Which of 13 crystals that contain zirconium has a formation energy of -1.637 eV/atom, within 0.100 eV/atom? Candidates are calculated one by one, using PBE in VASP.

Values of volume per atom from earlier calculations are available for all candidates and are given here.

```
candidate,structure,volume per atom (Å³)
BaZrAl2O6,R32,11.213
Zr5Nb,Pmmm,22.267
Y2Zr3Hf2Ti,Fmm2,24.191
CaZrAl2O6,P4/mmm,9.994
ZrHfS3O,Imma,19.912
Zr5CN4,I4/mmm,12.326
ZrTiGe2,Pmn2_1,17.649
ZrHfZn2,P4mm,18.654
ZrSi4Ge5,R3m,23.378
ZrHf2S3,R32,17.410
Zr3HfNb2Zn6,Cmm2,17.850
ZrSi,Cmcm,17.718
ZrPtSi2,Pmma,16.663
```

In crystals that contain zirconium, earlier calculations show the formation energy tending to be higher when the volume per atom is larger. Candidates are chosen with this in mind.

Y2Zr3Hf2Ti was calculated first and gives 0.110 eV/atom.

The value exceeds the target. We therefore moved to ZrHf2S3, whose volume per atom is smaller at 17.410 Å³, and obtained -1.554 eV/atom.

That matches the target of -1.637 eV/atom, so this is the crystal being looked for.